## Mean nearest-neighbour distance of B2SbAs (P-4m2) as a function of biaxial strain in the (001) plane

A target mean nearest-neighbour distance of 2.159 Å, with a tolerance of 0.002 Å, is set for B2SbAs (P-4m2). The required biaxial strain in the (001) plane is located by calculations with PET-MAD-S 1.6 in UPET 0.3.1. The available settings are limited to 0, +1.2, +2.4 and +3.6 %.

The first run, at 0 %, gives 2.146 Å. The value obtained so far is too low. Since stretching a crystal usually moves its atoms apart, +2.4 % was run next, and 2.173 Å was obtained. From a straight line through the two most recent results, the target is expected near +1.2 %. At +1.2 %, the closest available setting, 2.159 Å is obtained. The target of 2.159 Å is thereby met within the tolerance. No further runs are needed.